## The minimum direct gap of crystals of space group R32 and the search for a target value

Among 14 crystals of space group R32, the one with a minimum direct gap of 3.1 eV, within 0.1 eV, is sought. The minimum direct gap is calculated for one candidate at a time, with PBEsol in Quantum ESPRESSO. The mean nearest-neighbour distance of each candidate is known from earlier calculations. The values are listed below.

```
candidate   mean nearest-neighbour distance (Å)
NaLiTa2O6                                2.0205
LiTa2AgO6                                2.0257
ScAlO3                                   1.9559
MgSiO3                                   1.8386
CaHfAl2O6                                1.9311
LiP2HO6                                  1.6429
YSc3B4O12                                1.5314
KMg2BO3F2                                1.7624
MgHfO3                                   2.0421
SrAl2B2S7                                1.9894
SrAl2B2Se7                               2.1216
Na2NbNO6                                 1.6742
KBe2BO3F2                                1.5934
BaHfAl2O6                                1.9938
```

Earlier results for crystals of space group R32 show that those with a larger mean nearest-neighbour distance mostly have a smaller minimum direct gap. This is used to guide the choice. For YSc3B4O12, taken first, a minimum direct gap of 4.8 eV is found. This is too high. So a crystal with a larger mean nearest-neighbour distance is taken next: KMg2BO3F2, with 1.7624 Å. It gives 4.8 eV. The result is too high. A larger mean nearest-neighbour distance is therefore sought. BaHfAl2O6 is chosen (1.9938 Å), and it gives 3.3 eV. By a linear estimate, a mean nearest-neighbour distance of about 2.0247 Å is needed. The closest remaining candidate is LiTa2AgO6 (2.0257 Å). The result is 2.0 eV. The value is too low. The next candidate, NaLiTa2O6, has a smaller mean nearest-neighbour distance (2.0205 Å). For it, 3.1 eV is obtained. The target of 3.1 eV is met by this crystal. The search stops here.